Finding a target transverse speed of sound among crystals of space group Amm2 that contain oxygen

I am searching 15 crystals of space group Amm2 that contain oxygen for a transverse speed of sound of 2.137 km/s, within 0.070 km/s, calculating one candidate at a time with PBEsol in VASP 6.6.1. I collected the volume per atom of the candidates from earlier calculations:

| candidate | volume per atom (Å³) |
|---|---|
| VIn2PO8 | 12.9 |
| MgTa2O6 | 17.1 |
| RbNbO3 | 13.4 |
| Y3BiSeSO4 | 17.0 |
| Sr2HfTiO6 | 12.9 |
| ScTaPb2O6 | 13.6 |
| Ba2BiSbCl2O4 | 20.8 |
| MgV2ZnO6 | 13.9 |
| K2TaBiO6 | 13.7 |
| NaTa2AgO6 | 12.3 |
| CaZn2CdO4 | 14.8 |
| Sr2ScNbO6 | 13.3 |
| BaSiO3 | 13.2 |
| RbKCu2O4 | 18.4 |
| Ba2TiPbO6 | 14.5 |

Previous results for crystals of space group Amm2 that contain oxygen link a larger volume per atom with a lower transverse speed of sound in most cases, and I choose the next candidate with that in mind. For VIn2PO8, the first candidate, the result is 3.109 km/s. The result is above the target, so I picked Y3BiSeSO4, with a larger volume per atom of 17.0 Å³. Result: 2.098 km/s. Close enough to 2.137 km/s. This is the one.